The task is to find, among 14 crystals that contain gallium, one with a maximum zone-centre phonon frequency without LO shift of 640 cm⁻¹, give or take 20 cm⁻¹. Candidates are calculated one by one with PET-OMat-S in UPET.

Earlier calculations already give the volume per atom of each candidate, as the table below shows.

```
candidate   structure  volume per atom (Å³)
Sc2AlGa3N6       P2/m                10.230
AlGaRu2       Heusler                13.716
Ga7Sb6N           R3m                27.502
Sc4GaN5          I4/m                11.257
Ta4V6GaSi       P-3m1                14.976
Sc7GaN8          C2/m                11.346
Al2GaIn2N5        R3m                12.951
SrLi2Ga          R-3m                24.644
GaInN2           R-3m                11.416
AlGa6Sb7           Cm                30.046
Sc5Ga2N7         R-3m                11.040
GaFe3           Fm-3m                11.880
GaCuSeS            Cc                20.773
Ga3Sb2As4P        R3m                27.698
```

For crystals that contain gallium, past results indicate that the volume per atom and the maximum zone-centre phonon frequency without LO shift tend to move in opposite directions. A larger volume per atom therefore points to a lower maximum zone-centre phonon frequency without LO shift, which informs the next choice. For Ga7Sb6N, the first crystal calculated, the maximum zone-centre phonon frequency without LO shift is 543 cm⁻¹. That is too low, so the next candidate should have a smaller volume per atom: SrLi2Ga, with 24.644 Å³. It gives 342 cm⁻¹. Here the rule of thumb fails: the value for SrLi2Ga moves away from the target, so the volume per atom cannot be all that matters. The search carries on. Since the value is below the target, a crystal with a smaller volume per atom comes next. GaInN2, whose volume per atom is 11.416 Å³, yields 530 cm⁻¹. The result falls short, pointing to a crystal with a smaller volume per atom. We take Sc2AlGa3N6, at 10.230 Å³, and obtain 692 cm⁻¹. To bring the value down, the next choice has a larger volume per atom: Sc4GaN5, at 11.257 Å³, giving 553 cm⁻¹. The last result is too low. Going to a smaller volume per atom means Sc5Ga2N7, with 11.040 Å³, and its result is 644 cm⁻¹. This is the crystal being sought, so the search ends here.